The aim is to find the share of Co replaced by Pd at which TiV3Co4Si4 (Pm) has a longitudinal speed of sound of 6.28 km/s, within 0.03 km/s. The longitudinal speed of sound is calculated with SevenNet-l3i5 in SevenNet 0.13.0. Calculations are available only at 25, 50, 75 and 100 %.

The first run, at 100 %, gives 5.91 km/s. The first run sat at the limit of the available settings and fell short of the target. The next run, with 75 %, gives 6.11 km/s. The last two runs, joined by a straight line, point to about 54 %. At 50 %, the nearest available setting, the result is 6.30 km/s. With this result inside the tolerance, the search is complete after three runs.